This search looked for a crystal among 13 crystals of four elements with a formation energy of -2.068 eV/atom, within 0.090 eV/atom. The formation energy was computed one candidate at a time, with PBE in GPAW.

Before the search began, the mean atomic mass of each candidate was known. It is given below.

| candidate | mean atomic mass (u) |
|---|---|
| AlGaIn2Sb4 (P1) | 102 |
| Cu2ZnSnSe4 (Aem2) | 78 |
| CaV2PbO6 (P4/mmm) | 45 |
| LiGaSeS (I2_12_12_1) | 47 |
| CsBaBr2Cl (P4/mmm) | 93 |
| Ti2TaSi4Ge2 (P2) | 59 |
| CdSnBiAs (R3m) | 129 |
| MgCdSn2Se4 (Cmmm) | 86 |
| Co4Ni2Cu5Pt (Pmm2) | 72 |
| SiGe2SnO8 (Immm) | 35 |
| HfTiCN (R3m) | 63 |
| NaScSn2O6 (C2/m) | 40 |
| GaInSbN (R3m) | 80 |

Earlier results showed a trend for crystals of four elements: those with a higher mean atomic mass mostly had a higher formation energy. This guided which candidate was tried.

The search began with CdSnBiAs. Its formation energy came out as -0.042 eV/atom. Since the result was above the target, I moved to a lower mean atomic mass and took HfTiCN (63 u). This gave -1.321 eV/atom. This was too high, so a crystal with a lower mean atomic mass was chosen next: NaScSn2O6, whose mean atomic mass was 40 u. It gave -2.007 eV/atom. This identified the crystal that had been sought, so no more candidates were checked.